I want the strain along [0001] under uniaxial stress at which SiC (P6_3mc) has a volume per atom of 10.05 Å³, to within 0.02 Å³. To find it, I run PET-MAD-S 1.6+D3(BJ) calculations in UPET. The settings available to me are -3, -2, -1 and 0 %, and nothing in between.

At 0 % I obtain 10.25 Å³. So far the value is too high. From physics, stretching a crystal usually gives it more volume. I therefore continue with -1 %, and the result is 10.16 Å³. A straight line through the last two runs reaches the target at about -2.2 %. The nearest available setting is -2 %, which gives 10.08 Å³. Since the last step helped but did not reach the target, I go further, to -3 %. The result is 10.00 Å³. No setting meets the tolerance. -3 % and -2 % are neighbours and bracket the target of 10.05 Å³, yet both miss it. I take -2 % as the closest, with 10.08 Å³, and note that linear interpolation puts the target at about -2.4 %.

Here is the full list of runs, kept in the order I ran them.

| strain (%) | volume per atom (Å³) |
|---|---|
| 0 | 10.25 |
| -1 | 10.16 |
| -2 | 10.08 |
| -3 | 10.00 |